Picking a crystal by its formation energy: a look at crystals of space group Pm

Which of 12 crystals of space group Pm has a formation energy of -0.5127 eV/atom, within 0.0400 eV/atom? To find out, we calculate the formation energy with PBE in VASP, one candidate at a time. The mean nearest-neighbour distance of every candidate is known from previous calculations. Here they are:

```
candidate      mean nearest-neighbour distance (Å)
AlGa5Sb3As2P                                  2.51
Hf2GeN4                                       1.95
Sb2As2Te5Se                                   2.83
Pt7IrSi8                                      2.43
Co3IrSi4                                      2.30
Al4GaInN6                                     1.92
Mg3Zn4CdO8                                    2.00
Al3In3SbAs2P3                                 2.50
Al4NiPtIr2                                    2.52
Cu9Ag3Sn4                                     2.69
CoNi2PtSi2Ge2                                 2.34
ZnCdGe2O4                                     2.01
```

For crystals of space group Pm, earlier results show that mean nearest-neighbour distance and formation energy tend to rise together: a larger mean nearest-neighbour distance mostly means a higher formation energy. We use this to pick the next candidate. The search begins with Hf2GeN4, giving -0.9668 eV/atom. The result is below the target, so we turn to a crystal with a larger mean nearest-neighbour distance, namely CoNi2PtSi2Ge2 (2.34 Å), which gives -0.4174 eV/atom. The last two results, joined by a straight line, reach the target at a mean nearest-neighbour distance of about 2.27 Å. Among the remaining crystals, Co3IrSi4 is nearest with 2.30 Å, giving -0.5679 eV/atom. After three runs, the search comes up empty. Going by the results so far and the rule that guided the search, the crystal we want should have a mean nearest-neighbour distance between 2.30 Å and 2.34 Å, yet none of the remaining candidates falls in that window. The closest result was that of Co3IrSi4, at -0.5679 eV/atom.